Selecting among crystals of space group P4/nmm that contain lead by maximum zone-centre phonon frequency without LO shift

Out of 8 crystals of space group P4/nmm that contain lead, one with a maximum zone-centre phonon frequency without LO shift of 539.3 cm⁻¹ is wanted, within 10.0 cm⁻¹. The maximum zone-centre phonon frequency without LO shift of each candidate is calculated separately, with PET-MAD-S 1.6 in UPET 0.3.1. The table below lists the mean atomic mass of each candidate, which is already known.

| candidate | mean atomic mass (u) |
|---|---|
| ZrPdPb2 | 153 |
| ZrAuPb2 | 176 |
| YPt2PbP | 143 |
| Be2Ge2Pb | 74 |
| ZrCuPb2 | 142 |
| LiZrPb2 | 128 |
| LiBe2GePb | 61 |
| Pd2PbAs2 | 114 |

In earlier results for crystals of space group P4/nmm that contain lead, the mean atomic mass and the maximum zone-centre phonon frequency without LO shift mostly move in opposite directions, so that a higher mean atomic mass tends to mean a lower maximum zone-centre phonon frequency without LO shift. The candidates are picked with this in mind.

The first candidate is YPt2PbP, and its maximum zone-centre phonon frequency without LO shift comes out at 287.8 cm⁻¹. Since the value is too low, the next choice is Be2Ge2Pb, with a lower mean atomic mass of 74 u. The result is 486.1 cm⁻¹. That is too low. A candidate with a lower mean atomic mass is needed, so LiBe2GePb (61 u) comes next and gives 541.0 cm⁻¹. This is the crystal the search was looking for.